# Searching crystals of space group Pm for a chosen volume per atom

We searched 12 crystals of space group Pm for one with a volume per atom of 13.9 Å³, within 0.4 Å³, computing the volume per atom of each candidate in turn with PET-OMAD-S+D3(BJ) in UPET. We already had the mean atomic mass of each candidate, listed here.

| candidate | mean atomic mass (u) |
|---|---|
| Mg3ZnCd4S8 | 52.8 |
| TiSiGeN4 | 29.2 |
| Mg3Cd5S8 | 55.7 |
| Mg3Zn4CdS8 | 44.0 |
| Ga4In4AsP7 | 64.4 |
| CrMoO6 | 30.5 |
| Cs4Pb4BrCl11 | 91.5 |
| Mo4TeSe4S3 | 77.0 |
| Mo4Se3S5 | 65.1 |
| AlGaIn4N6 | 53.3 |
| AlInAsP | 61.9 |
| Ga4In4As7P | 80.8 |

For crystals of space group Pm, earlier results show a larger volume per atom mostly where the mean atomic mass is higher, so this trend guides the search. We started with TiSiGeN4, which gives 11.8 Å³. Too low, so a higher mean atomic mass was needed next. CrMoO6, with a mean atomic mass of 30.5 u, yields 14.2 Å³. This is within the tolerance, so the crystal sought has been found after two runs.